Calculations with PBEsol, carried out in the unnamed plane-wave code, are used to find the shear strain between [001] and [010] at which ZrHf2TiN4 (C2/m) has a mean nearest-neighbour distance of 2.178 Å, to within 0.001 Å. At settings other than 0, +1.5, +3 and +4.5 %, no runs could be done.

The calculation at 0 % serves as a starting point and gives 2.199 Å. At the outermost setting the first result exceeds the target. The remaining candidates all lie on one side of it, so +3 % follows, with the result 2.188 Å. A straight line through the last two runs reaches the target at about +5.7 %. The nearest available setting is +4.5 %, which gives 2.178 Å. With this value the tolerance is met, and the search is complete.